### Finding the pressure that gives Sc2PBr (P4/mmm) the wanted lattice parameter c

I looked for the pressure at which Sc2PBr (P4/mmm) has a lattice parameter c of 3.3092 Å, within 0.0100 Å. The runs used rSCAN in VASP. We can only run it at 0, 4, 8 and 12 GPa.

The starting point was 0 GPa, which gave 3.3309 Å. So far the value is too high. Since pressure usually shortens the lattice parameters, the next setting should be 8 GPa. It gives 3.2268 Å. The target lies between the results at 0 GPa and 8 GPa. So I tried 4 GPa, which lies between them. It gave 3.2758 Å. Between 0 GPa and 4 GPa there is no other setting. The target of 3.3092 Å is between their results, yet neither is within the tolerance. So I stop here. The closest is 0 GPa, at 3.3309 Å. Interpolating gives about 1.6 GPa.